Searching crystals of four elements for a wanted maximum zone-centre phonon frequency without LO shift

We search 16 crystals of four elements for a maximum zone-centre phonon frequency without LO shift of 213 cm⁻¹, within 20 cm⁻¹, calculating one candidate after another with MACE-MPA-0 as implemented in MACE.

Each candidate's mean nearest-neighbour distance has been calculated before, and the values are gathered here.

| candidate | structure | mean nearest-neighbour distance (Å) |
|---|---|---|
| ZnCdTeSe | P3m1 | 2.5962 |
| Al2Tl2CoAu | R-3m | 2.5920 |
| TaNbWP3 | P3m1 | 2.4713 |
| HfTi5C2N2 | C2 | 2.1147 |
| NiSnBi2O6 | Cm | 2.0504 |
| Sc2AlGaSe6 | R3 | 2.5812 |
| SiGeSn2Se8 | Imm2 | 2.5453 |
| YGaIn2Te6 | P-6m2 | 2.9192 |
| Cs2InAuCl6 | Pmn2_1 | 2.7059 |
| MgZn2Cu2O5 | R3m | 1.9791 |
| TaVBe2Ga2 | P-6m2 | 2.3649 |
| Na2CdGeO4 | Pmm2 | 2.1267 |
| AlIn2RuO6 | R-3 | 1.9835 |
| Li4AlCu2Ag | R-3m | 2.5879 |
| YSc2Al2Sb5 | R3m | 2.9051 |
| Mn2CdFe4Pb | R-3m | 2.6530 |

Earlier work on crystals of four elements suggests a helpful rule for them: where the mean nearest-neighbour distance is larger, the maximum zone-centre phonon frequency without LO shift is mostly lower. This guides the choice.

1. The first candidate is Na2CdGeO4, with a maximum zone-centre phonon frequency without LO shift of 551 cm⁻¹.
2. With the result above the target, we try Cs2InAuCl6, whose mean nearest-neighbour distance of 2.7059 Å is larger. Its result is 304 cm⁻¹.
3. Too high, so a larger mean nearest-neighbour distance is called for. The next choice is YSc2Al2Sb5, at 2.9051 Å, and it yields 206 cm⁻¹.

That settles it: this is the crystal the search set out to find.